Calculations with PBEsol, performed in VASP, are used to locate the biaxial strain in the (001) plane at which MgZn3O4 (Pmm2) has a minimum optical phonon frequency of 86.5 cm⁻¹, within 0.7 cm⁻¹. Within this study, a crystal can be computed at -3, -2, -1 and 0 % only.

An initial run is made at 0 %, and it gives 92.1 cm⁻¹. Since the first run already used an extreme setting and its result came out too high, there was no choice about the direction of the next step. That step was -2 %, with a result of 82.1 cm⁻¹. Drawing a straight line through the last two points places the target near -1.1 %. The run is made at -1 %, the nearest possible setting, and returns 86.9 cm⁻¹. That is close enough to the target of 86.5 cm⁻¹, so the search stops after three runs.

Taken together, the runs described above are set out in the table that follows, in chronological order.

\begin{tabular}{lr}
\hline
strain (\%) & min. optical phonon at Γ (cm⁻¹) \\
\hline
0 & 92.1 \\
-2 & 82.1 \\
-1 & 86.9 \\
\hline
\end{tabular}